The task in this exercise is to find the biaxial strain in the (0001) plane that brings the minimum direct gap of AlGa5As6 (P3m1) to 1.41 eV, to within 0.03 eV, using GLLB-SC as implemented in GPAW 26.7.0. Before these calculations, all structures were relaxed with a different method, PBEsol. Calculations are available only at the following settings: -2.4, -1.2, 0, +1.2 and +2.4 %.

The first run, at 0 %, gives 1.21 eV. One run cannot show whether to increase or decrease the setting, and the value is too low. At +2.4 % we obtain 0.63 eV. Drawing a straight line through the last two points gives an estimate of about -0.8 %. We run the nearest setting, -1.2 %, and get 1.32 eV. Still short of the target, so we continue to -2.4 %, which gives 1.39 eV. That value lies close enough to the target of 1.41 eV, and the search stops after four runs.

The table below lists every run described above, in the order in which it was made.

```
strain (%),minimum direct gap (eV)
0,1.21
2.4,0.63
-1.2,1.32
-2.4,1.39
```